**The pressure at which MgZn3Cd2O6 (Cm) reaches the lattice parameter c I was after**

Using r2SCAN in VASP 6.6.1, I looked for the pressure at which the lattice parameter c of MgZn3Cd2O6 (Cm) equals 7.5678 Å to within 0.0200 Å. I could only run the calculations at 0, 5, 10 and 15 GPa, so the answer has to come from those settings.

My first run, at 0 GPa, gives 7.9325 Å. So far the value was too high. It is well established that pressure usually shortens the lattice parameters, so the next setting to try was 10 GPa, and it gave 7.7242 Å. Fitting a straight line to the last two runs points to about 17.5 GPa. The nearest setting, 15 GPa, gives 7.5765 Å. This falls within the tolerance, and I stopped there.